The question considered is which biaxial strain in the (0001) plane brings the mean nearest-neighbour distance of TaN (P-62m) to 2.1152 Å, with a tolerance of 0.0020 Å. It is answered by PBEsol calculations in VASP. Calculations are available only at the following settings: 0, +1, +2 and +3 %.

The search begins at 0 %, where the result is 2.0777 Å. As stretching a crystal usually moves its atoms apart, and the value obtained so far was too low, the search continued with +1 %. The result was 2.0895 Å. A linear estimate from the last two results places the target near +3.2 %. The closest setting, +3 %, gives 2.1146 Å. With this result the target of 2.1152 Å is met within the tolerance, and the search ends.